Using TPSS in Quantum ESPRESSO, we look for the biaxial strain in the (111) plane that brings the band gap of AlP (zinc blende) to 1.58 eV, within 0.01 eV. All structures here are relaxed beforehand with r2SCAN. Runs are available at -2.4, -1.6, -0.8 and 0 % and at no other setting, so the answer must be one of these.

The first run, at -1.6 %, gives 1.50 eV. We fall short of the target, but one point does not tell us which way to move. A second run at 0 % gives 1.64 eV. A linear estimate from the last two runs points to about -0.69 %. We run at -0.8 %, the closest setting we have, and get 1.58 eV. This result meets the target within the tolerance, and the search ends.